Our goal here is a density of 6.264 g/cm³ for Sc2ZrPbO6 (Pmn2_1), within 0.006 g/cm³. We vary the strain along [100] under uniaxial stress and calculate each setting with PBE in VASP. Here the calculations cover 0, +1.5, +3 and +4.5 % and no other settings.

We start at +4.5 % and get 6.136 g/cm³.

Right now we are too low. Here the physics helps: stretching a crystal usually lowers its density. That points us to +3 %, which gives 6.180 g/cm³.

The linear estimate from the last two runs puts the target at about +0.1 %. So we go to 0 %, the nearest setting we have, which gives 6.266 g/cm³.

We are within the tolerance now, so we can stop. In total it takes three runs.